My aim was a crystal with a volume per atom of 21.3 Å³, within 0.7 Å³, chosen from 13 crystals of space group R3m. I calculated each candidate's volume per atom in turn with PBE in the unnamed plane-wave code. The table gives the mean atomic mass of each candidate, which I knew beforehand:

<table>
<tr><th>candidate</th><th>mean atomic mass (u)</th></tr>
<tr><td>Ga4BAs3</td><td>64.31</td></tr>
<tr><td>Sn2Sb</td><td>119.73</td></tr>
<tr><td>SrO</td><td>51.81</td></tr>
<tr><td>Si4Cl</td><td>29.56</td></tr>
<tr><td>Co8Si15</td><td>38.81</td></tr>
<tr><td>Ti2PtTe3</td><td>112.27</td></tr>
<tr><td>Si3Ge</td><td>39.22</td></tr>
<tr><td>MgGeSb2</td><td>85.11</td></tr>
<tr><td>ZnCd3Se3S</td><td>83.95</td></tr>
<tr><td>SnAs2</td><td>89.52</td></tr>
<tr><td>RbBr</td><td>82.69</td></tr>
<tr><td>GaBiSe3</td><td>103.12</td></tr>
<tr><td>TiMoSi6</td><td>39.04</td></tr>
</table>

For crystals of space group R3m, earlier results show a clear tendency: a higher mean atomic mass mostly comes with a larger volume per atom. I let this guide the choice.

First up is Co8Si15, with a volume per atom of 13.3 Å³.

The result is below the target, so I picked SrO, whose mean atomic mass is higher at 51.81 u. It gives 17.5 Å³.

Drawing a straight line through the last two results, I expect the target near a mean atomic mass of 63.57 u. The closest candidate left is Ga4BAs3, at 64.31 u, which gives 21.0 Å³.

With this, the search is over: this crystal is the one I was after.